### Which pressure gives the target lattice parameter c for CaTi2PbO6 (P4/mmm)

I wanted to find the pressure at which CaTi2PbO6 (P4/mmm) had a lattice parameter c of 7.80 Å, to within 0.01 Å, and ran PBE calculations in VASP 6.6.1 to find it. The calculations could only be run at 0, 1.5, 3 and 4.5 GPa.

My first run was at 1.5 GPa. It gave 7.84 Å.

The result so far was too high, and pressure usually shortens the lattice parameters. That pointed to 4.5 GPa as the next setting, which gave 7.80 Å. That met the target: at 4.5 GPa the value was 7.80 Å, against 7.80 Å, after two runs in total.